### Locating the biaxial strain in the (100) plane at which GaSbTeSe2 (Cm) attains a given density

To establish the biaxial strain in the (100) plane that gives GaSbTeSe2 (Cm) a density of 6.213 g/cm³ (tolerance 0.007 g/cm³), a series of PBE+D3(BJ) calculations was performed with GPAW. Runs are available at -1, 0, +1 and +2 % and at no other settings.

We began at 0 %, which yielded 6.255 g/cm³. The value obtained so far was too high. Since stretching a crystal usually lowers its density, the next run used +1 %, which gave 6.210 g/cm³. The result is within the tolerance, and no further runs were needed. In total the search took two runs. An interpolation between the runs indicates that 6.213 g/cm³ itself would be obtained at roughly +0.93 %.